Screening crystals of four elements for a target effective hole mass

Among 12 crystals of four elements, we seek one with an effective hole mass of 0.5 mₑ ± 0.1 mₑ, computing candidates in turn with PBEsol using SIESTA 5.4.2. Before these calculations, each structure was relaxed with r2SCAN. From earlier calculations, the candidates have the following band gaps:

```
candidate            band gap (eV)
Sr2Zr3SnO9 (P4/mmm)          2.721
Sc2GaIn3N6 (Cm)              1.338
ScAlGa2O6 (P-6m2)            2.571
Li4Al3GaO8 (P1)              4.480
YSc4In3N8 (Pm)               0.883
CaMg5W2O12 (P-1)             2.633
Ti4NiPt3Ge4 (R3m)            0.809
ScAl2In3N6 (P2/m)            0.953
La2ScAlO6 (C2/m)             3.895
Cd12TeSe2S9 (P31m)           0.540
La2YSc3O9 (P3m1)             2.999
BaZrGa2O6 (P4/mmm)           1.544
```

For crystals of four elements, earlier results link a larger band gap mostly to a larger effective hole mass. This guides the selection. ScAlGa2O6 is tried first, with an effective hole mass of 0.7 mₑ. Since the value lies above the target, we turn to Sc2GaIn3N6, whose band gap is smaller at 1.338 eV. It gives 0.9 mₑ. The step to Sc2GaIn3N6 went the wrong way, showing that the band gap is not all that counts. We continue. To lower the result, the next candidate has a smaller band gap: YSc4In3N8 at 0.883 eV, yielding 0.5 mₑ. This crystal is the one sought, and the search ends.